We want to find the biaxial strain in the (0001) plane at which MgZn4O5 (P3m1) has a strain normal to the plane of 1.28 %, allowing 0.10 % either way. Each run is a calculation with rigid-ion Morse in LAMMPS. Runs are available at -1, -0.5, +0.5 and +1 % and at no other settings.

Our starting point is -0.5 %, which gives 0.69 %.

Our current value is too low. Because a crystal that is stretched in a plane usually gets thinner across it, the next run uses -1 %, and the result is 1.34 %.

We are now close enough to the target of 1.28 %, and the search is complete after two runs.